### Finding the number of layers at which BN (P-6m2) reaches a target band gap

The question addressed here is which number of layers brings the band gap of BN (P-6m2) to 4.92 eV, to within 0.02 eV, and it is answered by a series of SCAN calculations with VASP 6.6.1. Before these calculations, the crystal structures had been relaxed with rev-vdW-DF2. Only the settings 1, 2, 3 and 4 layers are admissible in the runs, which means that the search proceeds over these values alone.

The first run, at 1 layer, gives 5.24 eV. The extreme setting used in the first run produced a value that was too high, which leaves only one side of the range open. The run with 3 layers follows and gives 4.91 eV. Since this falls inside the tolerance, the search ends, after two runs in total.